Using Quantum ESPRESSO with PBEsol, we calculate the formation energy of one candidate at a time until one of the 14 crystals that contain boron comes within 0.070 eV/atom of -0.312 eV/atom. For each candidate, the mean nearest-neighbour distance is known from previous calculations. We list these values first.

| candidate | structure | mean nearest-neighbour distance (Å) |
|---|---|---|
| CoRuB2 | P2_1/m | 2.02 |
| FePtB2 | Pmc2_1 | 1.98 |
| Al2GaB3N6 | P31m | 1.64 |
| Sc6Al3Ga2BN12 | P31m | 1.89 |
| AlGaBP3 | Imm2 | 2.19 |
| BN | wurtzite | 1.56 |
| InBSbP | P3m1 | 2.20 |
| LiAgB2H8 | P3m1 | 1.35 |
| AlBN2 | C2 | 1.56 |
| ReB2 | P6_3/mmc | 1.95 |
| InTlB2O6 | R-3 | 1.55 |
| CaSnBN | P4/nmm | 1.93 |
| GaB2N3 | Imm2 | 1.62 |
| KCd2BO3F2 | R32 | 1.88 |

Among crystals that contain boron, a larger mean nearest-neighbour distance has mostly gone with a higher formation energy in earlier results. This tells us where to look first. For InTlB2O6, our first candidate, the calculation gives -1.846 eV/atom. We fell short, so next comes AlGaBP3, whose mean nearest-neighbour distance of 2.19 Å is larger. Its result is -0.267 eV/atom. This crystal is the one we were looking for, since its result lies within the tolerance of the target.